Goal: find which of 10 crystals of space group Pmn2_1 comes to a minimum optical phonon frequency of 126 cm⁻¹, within 3 cm⁻¹. I ran PET-OMat-S in UPET 0.3.1, one candidate after another.

For each candidate, the bulk modulus from earlier calculations is as follows.

| candidate | bulk modulus (GPa) |
|---|---|
| CuAg2Sn | 81.19 |
| In2SbAs | 42.23 |
| ZrMnSi2 | 136.60 |
| HfIrSi2 | 174.68 |
| AuRuGe2 | 126.50 |
| Ta2VN3 | 335.81 |
| NiPdB2 | 200.67 |
| Ir2SiGe | 190.36 |
| ScTaRu2Si2 | 192.92 |
| NiIrSiGe | 164.40 |

Earlier results for crystals of space group Pmn2_1 show that those with a higher bulk modulus mostly have a higher minimum optical phonon frequency. I used this to guide the choice. The search starts at NiIrSiGe, whose minimum optical phonon frequency is 83 cm⁻¹. Too low. I moved to Ta2VN3, whose bulk modulus is higher at 335.81 GPa, and got 127 cm⁻¹. This crystal is the match, and the search is finished after two runs.